Goal: find the pressure at which ZrS2 (CdI2 type) has a width of the top valence band of 2.15 eV (±0.01 eV). All runs used PBE+D3(BJ) in the unnamed plane-wave code. Runs are only available at 0, 0.3, 0.7 and 3 GPa.

Starting at 0 GPa: 2.07 eV.

Since the starting run used an extreme setting and fell short, everything left lies on one side of it. 0.7 GPa is next and gives 2.15 eV. This is within the tolerance, and the search is done.